We search for the biaxial strain in the (001) plane that brings the maximum zone-centre phonon frequency without LO shift of BAs (zinc blende) to 670 cm⁻¹, allowing 1 cm⁻¹, using PBE in VASP. We can run the calculation at -0.5, 0, +0.5 and +1 %, but not at any other setting.

We start at 0 % and obtain 679 cm⁻¹. This is too high, and one run does not show which way to go. A second run at +0.5 % gives 674 cm⁻¹.

Drawing a straight line through the last two points gives about +0.90 %. The nearest setting we can use, +1 %, yields 670 cm⁻¹. With this, the target is met and the search is complete.